The task is to find the biaxial strain in the (001) plane at which SnO (Pmn2_1) has a density of 5.707 g/cm³, to within 0.007 g/cm³. The calculations use rVV10 in the unnamed code. The data set covers the settings -2, -1, 0, +1 and +2 % and no others.

We begin at 0 %, where the calculation gives 5.677 g/cm³. Because stretching a crystal usually lowers its density, a result that is too low tells us which side to search on. The next run uses -2 % and gives 5.724 g/cm³. A straight line through the last two runs reaches the target at about -1.3 %. The nearest available setting is -1 %, which gives 5.704 g/cm³. Since this lies within the tolerance, the search is finished.